## Which of the crystals that contain lead has the wanted Debye temperature

The question is this. Which of 10 crystals that contain lead has a Debye temperature of 84 K, within 10 K? The Debye temperature is calculated for one candidate at a time, with SevenNet-l3i5 in SevenNet.

We already know the mean atomic mass of all candidates. It is listed below.

```
candidate          structure  mean atomic mass (u)
ZrHfPb2O6                R3m                 78.01
PbGeO3                   R3c                 65.57
SrAl2PbO6             P4/mmm                 44.48
SnPb4Se5              I4/mmm                134.24
ZrAg2PbTe4              Cmm2                128.07
ZnPb3S4                Pm-3m                101.90
TiSnPb2O6               Pmm2                 67.70
Mo3PbO8                 Immm                 51.92
HfPbO3      cubic perovskite                 86.74
Ge3Pb                  P-4m2                106.27
```

Among crystals that contain lead, a higher mean atomic mass mostly goes with a lower Debye temperature. We use this to guide the search. A first calculation, for ZnPb3S4, gives a Debye temperature of 231 K. The value is too high. A higher mean atomic mass is called for, so ZrAg2PbTe4 comes next (128.07 u). The result is 78 K. With this result the target is met. The search ends here.